Searching crystals of space group R-3m for a chosen mean nearest-neighbour distance

Which of 9 crystals of space group R-3m has a mean nearest-neighbour distance of 2.1551 Å, within 0.0200 Å? The mean nearest-neighbour distance is calculated for one candidate at a time with LDA in VASP. For every candidate, the mean atomic mass is already known. It is listed in the table below.

| candidate | mean atomic mass (u) |
|---|---|
| NaMoO2 | 37.73 |
| V2Si3CN4 | 25.42 |
| Nb3V2CN4 | 44.86 |
| NaAlO2 | 20.49 |
| Bi2S3 | 102.83 |
| NiIr | 125.46 |
| Rb2Sn2O3 | 65.19 |
| TaVS2 | 74.00 |
| HfGe5N8 | 46.69 |

Among crystals of space group R-3m, a higher mean atomic mass mostly goes with a larger mean nearest-neighbour distance, as earlier results show. We use this to choose among the candidates. We start with TaVS2, which gives 2.4465 Å. To lower the result, we choose a lower mean atomic mass. The candidate NaMoO2 (37.73 u) gives 2.1423 Å. This crystal meets the target of 2.1551 Å within the tolerance. The search ends here, after two runs.